The target is a shortest interatomic distance of 1.537 Å ± 0.002 Å for BN (zinc blende). The biaxial strain in the plane normal to [001] is varied, and each setting is evaluated with PBEsol in the unnamed plane-wave code. Runs can be carried out at -3, -1, 0 and +2 % and at no other settings.

The first setting tested was +2 %, giving 1.577 Å. Because stretching a crystal usually moves its atoms apart, a result that is too high indicates on which side the next setting lies. −1 % was therefore run, giving 1.553 Å. A linear estimate from the last two results places the target near −3.0 %. The closest available setting is −3 %, which gave 1.537 Å. This is within the tolerance of the target, and the search was ended after three runs.

A complete list of the runs, in the order in which they were performed, is given in the table below.

| strain (%) | shortest distance (Å) |
|---|---|
| 2 | 1.577 |
| −1 | 1.553 |
| −3 | 1.537 |